Setting biaxial strain in the (0001) plane to reach a chosen mean nearest-neighbour distance in Li2TaNbO6 (R3)

The aim is to find the biaxial strain in the (0001) plane at which Li2TaNbO6 (R3) attains a mean nearest-neighbour distance of 1.9413 Å (tolerance 0.0010 Å). Calculations with PBEsol in VASP 6.6.1 are used to answer this. Calculations are available only at the following settings: -1.5, -1, -0.5 and 0 %.

The run at 0 % returns 1.9480 Å.

At this stage the result is too high. It is known that stretching a crystal usually moves its atoms apart. The search therefore moves to -0.5 %, where the value is 1.9432 Å.

The last step went in the right direction but not far enough, so -1 % is tried next. It gives 1.9384 Å.

The results for the adjacent settings -1 % and -0.5 % enclose the target of 1.9413 Å, yet both lie outside the tolerance. The search thus ends without a match. The better of the two is -0.5 %, at 1.9432 Å. Linear interpolation between the results indicates a crossing at about -0.70 %.